# Memo: strain along [100] under uniaxial stress needed to reach a target minimum direct gap for SiGeO4 (Cmmm)

This memo reports a search for the strain along [100] under uniaxial stress at which SiGeO4 (Cmmm) has a minimum direct gap of 2.883 eV, to within 0.007 eV. All runs use PBEsol in CP2K. Structures used here had been relaxed beforehand with r2SCAN. Only the following settings can be checked: 0, +1, +2 and +3 %.

A first calculation at 0 % returns 2.980 eV.

The first run used the setting at one end of the range, and its value came out too high. Only settings on one side remain, so +2 % is next. It gives 2.883 eV.

The result meets the target (2.883 eV) within tolerance. Search complete.